The biaxial strain in the (100) plane is adjusted until the volume per atom of Cd3HgPd3Sn (Pm) lies within 0.04 Å³ of 19.13 Å³. Each run uses PBE as implemented in VASP 6.6.1. Each calculation must use one of the settings -2, -1, 0, +1 and +2 %. Settings outside this list are not available.

The initial setting is +1 %. It gives 19.37 Å³.

The last result was too high. The correction follows from the fact that stretching a crystal usually gives it more volume. The next run was made at 0 %. This gave 19.14 Å³. The result meets the target of 19.13 Å³ within the tolerance. No further run is needed, and the search ends after two runs.